**Target maximum zone-centre phonon frequency without LO shift among crystals of space group R3m**

Among 10 crystals of space group R3m, one with a maximum zone-centre phonon frequency without LO shift of 3523 cm⁻¹ (tolerance 60 cm⁻¹) is sought. Each candidate is calculated in turn with PBEsol in VASP. From earlier calculations, the candidates have the following mean nearest-neighbour distances.

| candidate | mean nearest-neighbour distance (Å) |
|---|---|
| LiHO | 1.3018 |
| ZrNbC | 2.2045 |
| MgZnCd2O4 | 2.0215 |
| GaHgSbSe | 2.5571 |
| NaPCO | 1.6670 |
| Sc2AlGaN4 | 2.1396 |
| Cd2TeS | 2.6218 |
| MnInH3 | 1.8397 |
| Al2Ga2Sb3As | 2.5827 |
| AlCdSbSe | 2.5497 |

In earlier results for crystals of space group R3m, mean nearest-neighbour distances and maximum zone-centre phonon frequencies without LO shift mostly move in opposite directions, a larger mean nearest-neighbour distance going with a lower maximum zone-centre phonon frequency without LO shift. This guides the choice.

1. The first run, for Cd2TeS, gives 258 cm⁻¹.
2. Too low. Next is NaPCO, whose mean nearest-neighbour distance is smaller (1.6670 Å). Result: 1798 cm⁻¹.
3. Below the target, so a smaller mean nearest-neighbour distance is needed: LiHO, at 1.3018 Å, gives 3528 cm⁻¹.

This crystal is therefore the answer, found after three runs.